The biaxial strain in the (0001) plane at which the density of ZrSn3Se4S4 (P3m1) equals 5.087 g/cm³ within 0.010 g/cm³ is sought. Calculations are carried out with PBE+D3(BJ) in VASP. The available settings are limited to -1.2, 0, +1.2 and +2.4 %, and no runs are possible at other values.

The initial setting is 0 %, for which the calculation gives 5.165 g/cm³. So far the result is too high. It is known that stretching a crystal usually lowers its density. The search is therefore moved to +2.4 %, and 5.017 g/cm³ is obtained. The last two runs are joined by a straight line, which meets the target at roughly +1.3 %. A run at +1.2 %, the nearest available setting, yields 5.088 g/cm³. The search therefore ends, the target of 5.087 g/cm³ having been reached within the tolerance after three runs.